### Finding the share of Si replaced by Ge that gives Si (diamond) the wanted transverse speed of sound

Problem: at which share of Si replaced by Ge does the transverse speed of sound of Si (diamond) reach 3.643 km/s, to within 0.100 km/s? We answer this with r2SCAN calculations in the unnamed code. Keep in mind that calculations are available only at 0, 25, 50, 75 and 100 %, so the answer has to be one of these settings.

A first run at 0 % gives 5.447 km/s. Result of the first run, at an extreme setting: too high. Settings on one side are therefore excluded, and 25 % is run next. It gives 4.590 km/s.

Fitting a straight line to the last two results suggests 53 %. Rounding to the nearest available setting, we run 50 % and get 4.038 km/s. From the last two runs, a linear estimate gives roughly 68 %. The closest available choice is 75 %, where we find 3.587 km/s. That is within the tolerance, which ends the search after four runs.

To close, the table shows all runs in the order in which they were made.

```
share replaced (%),transverse speed of sound (km/s)
0,5.447
25,4.590
50,4.038
75,3.587
```